Aim of these runs: find the strain along [001] under uniaxial stress at which the band gap of AlGa3SbAs3 (Cm) comes to 0.739 eV within 0.010 eV. Method: r2SCAN, program: VASP 6.6.1. The settings available to me are -1.6, -0.8, 0, +0.8 and +1.6 %, and no others.

Run 1, at 0 %, gives 0.801 eV.

Too high. With a single run I cannot tell the direction, so I make a second run at +0.8 %, which gives 0.741 eV. That is within the tolerance, so I stop here after two runs.